The question was at which pressure the lattice parameter c of SrHfAl2O6 (R32) would come to 12.88 Å, with a tolerance of 0.01 Å. Calculations with PBE in SIESTA were used to answer it. Runs could be carried out only at 0, 1.5, 3 and 4.5 GPa.

At 0 GPa, the first calculation gave 12.93 Å. So far the value had been too high. It is established that pressure usually shortens the lattice parameters, so 3 GPa was chosen for the next run, and it gave 12.84 Å. A linear estimate from the last two runs put the target at about 1.7 GPa, so we ran at 1.5 GPa, the closest setting available. It gave 12.88 Å. With this result inside the tolerance, the search was complete after three runs.